Among 9 crystals of space group P-4m2, we look for one with a band gap of 0.6 eV within 0.1 eV, calculating the band gap with LDA (VWN) in FLEUR MaX-R8.1 for one candidate at a time. A relaxation with PBEsol provides the crystal structures used here. We start from the known mean atomic mass of the candidates, listed below.

<table>
<tr><th>candidate</th><th>mean atomic mass (u)</th></tr>
<tr><td>Zn2SeS</td><td>60.45</td></tr>
<tr><td>LaNbO4</td><td>49.30</td></tr>
<tr><td>GaInP2</td><td>61.62</td></tr>
<tr><td>ScNbO4</td><td>33.64</td></tr>
<tr><td>ZrHfO4</td><td>55.62</td></tr>
<tr><td>YNbO4</td><td>40.97</td></tr>
<tr><td>GaInAs2</td><td>83.60</td></tr>
<tr><td>Zr3HfO8</td><td>48.35</td></tr>
<tr><td>TaAlO4</td><td>45.32</td></tr>
</table>

Earlier results establish a rule that holds for crystals of space group P-4m2: as the mean atomic mass rises, the band gap mostly falls. This rule steers the search.

The search starts at TaAlO4, whose band gap is 3.0 eV.

Since the result is too high, the next candidate has a higher mean atomic mass. We choose GaInP2 (61.62 u) and obtain 0.8 eV.

We continue with GaInAs2, whose mean atomic mass is higher at 83.60 u, because the last result is too high. This yields 0.0 eV.

None of the untried candidates has a mean atomic mass between 61.62 u and 83.60 u, the range in which the results so far and the search rule place the wanted crystal. The search therefore ends after three runs without finding it. The closest value belongs to GaInP2, at 0.8 eV.